# Finding a wanted Debye temperature among crystals that contain hafnium

The task is to find which of 11 crystals that contain hafnium has a Debye temperature of 300.15 K, within 8.00 K. The Debye temperature is calculated for one candidate at a time, with SevenNet-0 in SevenNet.

For all candidates, the mean atomic mass is known in advance. The values follow.

| candidate | mean atomic mass (u) |
|---|---|
| Zr2Hf2O (P4/mmm) | 111.09 |
| HfTiW2Si4 (Pmm2) | 88.30 |
| Hf2SN2 (P-3m1) | 83.41 |
| HfSi2C3 (P3m1) | 45.12 |
| HfTiMo2N4 (Pmm2) | 59.29 |
| ZrHfSnS6 (P3m1) | 64.53 |
| ZrHfGe2 (P4/mmm) | 103.74 |
| ZrHfNbN3 (P3m1) | 67.44 |
| BaCaHf2O6 (Pmm2) | 63.04 |
| ZrHf2NbN4 (P2/m) | 74.64 |
| HfVO4 (Pc) | 48.90 |

Earlier results cover crystals that contain hafnium. In them, a lower Debye temperature usually accompanies a higher mean atomic mass. That trend guides which candidate comes next.

1. The opening candidate is ZrHfNbN3, with a result of 439.17 K.
2. This lies above the target. The search moves to a higher mean atomic mass. The candidate is ZrHfGe2 (103.74 u), and it gives 235.22 K.
3. The last two results define a straight line. It reaches the target at a mean atomic mass of roughly 92.18 u. HfTiW2Si4, at 88.30 u, is the nearest remaining crystal. It yields 302.83 K.

This crystal is the one sought. The search ends.